We are looking among 14 crystals that contain silicon for one with a minimum direct gap of 2.077 eV, to within 0.090 eV. Each candidate is calculated separately with PBEsol in FLEUR. Keep in mind that the geometries were taken from a PBE relaxation done beforehand. For every candidate we already know the mean atomic mass. It is listed below.

```json
[
  {"candidate": "BaSc2Si2 (P4mm)", "mean atomic mass (u)": 56.7},
  {"candidate": "GeSiC2 (R3m)", "mean atomic mass (u)": 31.2},
  {"candidate": "ZrSiSn2O8 (C2/m)", "mean atomic mass (u)": 40.4},
  {"candidate": "SiPbC2 (P3m1)", "mean atomic mass (u)": 64.8},
  {"candidate": "CdSiO3 (R-3c)", "mean atomic mass (u)": 37.7},
  {"candidate": "HfNiSi (half-Heusler)", "mean atomic mass (u)": 88.4},
  {"candidate": "OsSi (P2_13)", "mean atomic mass (u)": 109.2},
  {"candidate": "TiSiO4 (F-43m)", "mean atomic mass (u)": 23.3},
  {"candidate": "Ru4Si3Ge (R3)", "mean atomic mass (u)": 70.1},
  {"candidate": "HfSiC2 (P6_3mc)", "mean atomic mass (u)": 57.6},
  {"candidate": "CdSiAs2 (I-42d)", "mean atomic mass (u)": 72.6},
  {"candidate": "Si3PbC4 (P3m1)", "mean atomic mass (u)": 42.4},
  {"candidate": "ZnSiO3 (C2/m)", "mean atomic mass (u)": 28.3},
  {"candidate": "TiSiO4 (Cmmm)", "mean atomic mass (u)": 23.3}
]
```

A useful guide for crystals that contain silicon: in earlier results, a higher mean atomic mass mostly came with a smaller minimum direct gap. We choose candidates with this in mind.

We begin with GeSiC2 and obtain 2.617 eV.

The result is above the target. We move to a higher mean atomic mass and pick Si3PbC4 (42.4 u), which gives 1.050 eV.

A straight line through the last two results puts the target at a mean atomic mass of about 35.1 u. Of the candidates left, CdSiO3 comes nearest (37.7 u), and it gives 2.314 eV.

Too high. The next candidate is ZrSiSn2O8, with a higher mean atomic mass of 40.4 u, and it gives 2.073 eV.

That is close enough to 2.077 eV, and this crystal is the one we were after.